**Matching a target elastic constant C11 within crystals that contain tantalum**

Calculations with PET-MAD-S 1.6 in UPET are used, one candidate at a time, to find which of 12 crystals that contain tantalum reaches an elastic constant C11 of 233.7 GPa, allowing 8.0 GPa. The table below lists the formation energy for each candidate, taken from earlier calculations.

| candidate | formation energy (eV/atom) |
|---|---|
| Hf3TaC4 (P4/mmm) | -1.036 |
| HfTaNb2N4 (P-6m2) | -1.476 |
| TaAlRu2 (P4/mmm) | -0.736 |
| TaV2CN2 (P3m1) | -1.014 |
| Ta2N (P-31m) | -1.050 |
| TaWC (P3m1) | -0.395 |
| TaMoSi2 (R-3m) | 0.112 |
| ZrTa5CN5 (P3m1) | -1.257 |
| Ta3W5 (Im-3m) | -0.079 |
| Ta3Al3C5 (P6_3/mmc) | -0.440 |
| TaNb2Si3C6 (P3m1) | -0.126 |
| TaWMo3P5 (P3m1) | -0.691 |

For crystals that contain tantalum, earlier calculations indicate that where the formation energy is higher, the elastic constant C11 is mostly lower. This trend steers the search.

The crystal TaWC comes first, and its elastic constant C11 turns out to be 473.5 GPa. To bring the result down, a crystal with a higher formation energy is needed, and TaMoSi2, with a formation energy of 0.112 eV/atom, gives 235.8 GPa. The value is close enough to the target of 233.7 GPa, so the search ends with this crystal.